A crystal with a target surface energy from a set of films that contain tungsten

Among 10 films that contain tungsten, we search for one with a surface energy of 2.26 J/m², within 0.10 J/m². Candidates are calculated one at a time with PBE in Quantum ESPRESSO.

Earlier calculations provide the mean nearest-neighbour distances below for the candidates.

```
candidate    crystal structure    film  mean nearest-neighbour distance (Å)
Ca2WN2(010)               C2/m   7.8 Å                                 2.12
NbWSi4(010)               Cmmm  16.1 Å                                 2.59
BaWO4(001)              I4_1/a  12.9 Å                                 1.96
W2Mo(100)                 C2/m   4.8 Å                                 2.69
NbW2(010)                 Fmmm  11.4 Å                                 2.74
W4Mo(010)                 Fmmm   4.5 Å                                 2.60
WSi2(101)               I4/mmm   6.0 Å                                 2.55
WSiGe(100)                I4mm   4.9 Å                                 2.52
RuWN(100)               P4/nmm   7.1 Å                                 2.20
ReW4(100)                 C2/m   6.5 Å                                 2.62
```

In films that contain tungsten, earlier results link a larger mean nearest-neighbour distance mostly to a higher surface energy. This trend guides which candidate comes next.

The surface energy of W4Mo(010), the first candidate, comes out as 3.02 J/m². This is too high, so a crystal with a smaller mean nearest-neighbour distance is next: WSiGe(100), at 2.52 Å. It gives 2.06 J/m². The last two results, joined by a straight line, point to a mean nearest-neighbour distance of about 2.54 Å. The nearest candidate left is WSi2(101) (2.55 Å), which gives 2.20 J/m². This crystal satisfies the target within tolerance and is the one sought.